Strain normal to the plane of HfTi3NbN5 (R3m) as a function of biaxial strain in the (0001) plane

This search uses PBE in VASP 6.6.1 to find out at which biaxial strain in the (0001) plane the strain normal to the plane of HfTi3NbN5 (R3m) comes to -0.4 %, within 0.1 %. Runs can be done only at -1, -0.5, +0.5 and +1 %, and at no other settings.

The search opens with a run at -1 %. The result is 0.8 %. -0.5 % comes next, because the value is too high and a crystal that is stretched in a plane usually gets thinner across it. This run gives 0.4 %. The last two runs, joined by a straight line, suggest about +0.50 %. At +0.5 %, the nearest setting on offer, the result is -0.4 %. That falls within tolerance, which finishes the search in three runs.

For reference, the runs described so far are collected below in the order in which they were made.

```
strain (%)  normal strain (%)
-1                        0.8
-0.5                      0.4
0.5                      -0.4
```